Search among crystals of space group P-4m2 for a given refractive index

Search among 9 crystals of space group P-4m2 for a refractive index of 2.451, within 0.020. Each candidate is calculated separately with PBEsol, using VASP 6.6.1.

Earlier calculations give the minimum direct gap for each candidate, as listed below.

| candidate | minimum direct gap (eV) |
|---|---|
| Zr3SiO8 | 1.73 |
| ZnBeS2 | 3.06 |
| ZrHfSi2O8 | 3.61 |
| Be2TeSe | 1.70 |
| ScAlN2 | 2.85 |
| ScNbO4 | 2.18 |
| ZrTiCo2As2 | 1.37 |
| Al2Ga3InN6 | 1.48 |
| Al4AsP3 | 1.36 |

In earlier results for crystals of space group P-4m2, the minimum direct gap and the refractive index mostly move in opposite directions: a larger minimum direct gap, a lower refractive index. This trend guides the search among the candidates.

We start with ZnBeS2. The result is 2.395.

Too low. Next is a crystal with a smaller minimum direct gap, namely ScAlN2 (2.85 eV), which gives 2.444.

The tolerance is met, and the search ends with this crystal.